The task is to find, among 14 crystals that contain cadmium, a crystal with a transverse speed of sound of 1.579 km/s, give or take 0.070 km/s. Calculations with SevenNet-l3i5+D3(BJ), carried out in SevenNet 0.13.0, are made for one candidate after another.

Each candidate's mean nearest-neighbour distance is available from earlier calculations, and the table that follows sets these values side by side.

| candidate | structure | mean nearest-neighbour distance (Å) |
|---|---|---|
| MgCdGe2O6 | R3 | 1.9410 |
| Cs3CdCl5 | I4/mcm | 2.9275 |
| MgHf2CdO6 | R3 | 2.0651 |
| BeCd3Te2Se2 | P3m1 | 2.5770 |
| MgCd2HgS4 | Cm | 2.4914 |
| LiCdN | P2_1/c | 2.0798 |
| Be3Cd3Se5S | P3m1 | 2.3262 |
| MgCdSn2O6 | R3 | 2.0811 |
| Cd3Hg3Se5S | P3m1 | 2.6389 |
| Cd4SiGeO8 | P2/m | 1.9934 |
| KCdCClO3 | P-6m2 | 1.8966 |
| MgCd3Te2Se2 | P3m1 | 2.6977 |
| MgCd2HgSe4 | Cm | 2.6149 |
| HgCdSe2 | P6_3mc | 2.6634 |

Among crystals that contain cadmium, a larger mean nearest-neighbour distance has mostly gone together with a lower transverse speed of sound in earlier results, and the search uses this to decide which candidate to try.

For the first candidate, MgCd3Te2Se2, the transverse speed of sound is found to be 1.466 km/s. The result falls short of the target. We therefore choose Cd3Hg3Se5S, with its smaller mean nearest-neighbour distance of 2.6389 Å, and the calculation gives 1.295 km/s. With Cd3Hg3Se5S, the value moved away from the target rather than toward it. This shows that the mean nearest-neighbour distance is not the only factor, and the search goes on. Because the last value is too low, the next candidate should have a smaller mean nearest-neighbour distance. MgCd2HgS4, at 2.4914 Å, is chosen and yields 1.666 km/s. Drawing a straight line through the two latest results, we expect the target near a mean nearest-neighbour distance of 2.5260 Å. The closest remaining candidate is BeCd3Te2Se2 (2.5770 Å), which yields 1.527 km/s. This is within the tolerance around the target of 1.579 km/s, so the crystal sought has been found.